**A worked search: the volume per atom of crystals of space group P4/nmm**

In this example we had 9 crystals of space group P4/nmm and wanted to find one with a volume per atom of 11.56 Å³, within 0.70 Å³. We calculated the volume per atom with PBE in Quantum ESPRESSO, one candidate at a time. The mean atomic mass of each candidate was known beforehand and is listed below.

```
candidate,mean atomic mass (u)
LaOF,57.97
LaTaTe,149.15
SrAu2As2,126.28
ScPdC2,43.85
SnIBr,108.50
VAlN,30.64
LiBeBi,74.98
SrHBr,56.18
SrClF,47.36
```

Our choice was guided by earlier results for crystals of space group P4/nmm. In those, a higher mean atomic mass had mostly come with a larger volume per atom.

The first candidate was LaOF, and its volume per atom came out as 16.30 Å³.

We were above the target. Following the rule of thumb, we tried VAlN, whose mean atomic mass of 30.64 u is lower. The result was 11.43 Å³.

That was close enough, and we had found the crystal we were after.